# Tuning the volume per atom of Sb (R-3m) by strain along [0001] under uniaxial stress

We ask at which strain along [0001] under uniaxial stress the volume per atom of Sb (R-3m) reaches 32.92 Å³, within 0.05 Å³, and answer with PBE calculations in CP2K. Runs are available at -2.4, -1.2, 0, +1.2 and +2.4 % and at no other setting.

We start at +1.2 % and obtain 32.67 Å³. The value so far is too low. Since stretching a crystal usually gives it more volume, the search moves to +2.4 %, which gives 32.91 Å³. This is within the tolerance, so the search ends.